The aim is to identify, among 17 films that contain manganese, a crystal whose net spin moment per atom is 0.691 μB within 0.050 μB. Candidates are calculated sequentially with PBE, using VASP.

For each candidate, the density of states near the Fermi level from earlier calculations is given in the following table.

| candidate | crystal structure | film | DOS within 0.2 eV of the Fermi level (states/eV per atom) |
|---|---|---|---|
| MnZnPd2(110) | Pmmm | 4.5 Å | 0.4 |
| V3Mn3Se2O10(100) | – | 10 Å, Se at the surface | 0.4 |
| MnP(100) | Pnma | 5.2 Å | 0.7 |
| MnAlCoCu(110) | P4mm | 8.3 Å | 0.6 |
| Li3Mn2Ag5(110) | – | 11 Å, Mn at the surface | 0.5 |
| NbMnN(110) | I4_1md | 6.0 Å | 0.7 |
| MnNi3Pt(100) | – | 8 Å, Mn at the surface | 1.2 |
| Mn2Fe5(001) | – | 10 Å, Mn at the surface | 1.1 |
| Mn2AlGa(101) | – | 9 Å, Al at the surface | 0.7 |
| MnNiP(010) | Pnma | 5.2 Å | 0.7 |
| MnCuAs(010) | Pnma | 7.4 Å | 0.6 |
| MnFe2CoNi2(001) | P2/m | 6.1 Å | 0.8 |
| Mn4Al2SbAs(100) | – | 10 Å, As at the surface | 0.7 |
| MnAlAu2(110) | Heusler | 6.8 Å | 0.5 |
| MnGaFePt(110) | F-43m | 6.3 Å | 1.1 |
| MnGe(001) | P2_13 | 4.8 Å | 0.7 |
| MnInNi2(110) | Heusler | 8.6 Å | 0.7 |

Earlier results for films that contain manganese show that those with a higher density of states near the Fermi level mostly have a larger net spin moment per atom. This guides the choice of candidates. For the first candidate, MnFe2CoNi2(001), the net spin moment per atom comes out as 2.045 μB. With the value too high, the next choice is V3Mn3Se2O10(100), whose density of states near the Fermi level of 0.4 states/eV per atom is lower. The calculation gives 0.675 μB. This meets the target within the tolerance, and the crystal sought is thus identified.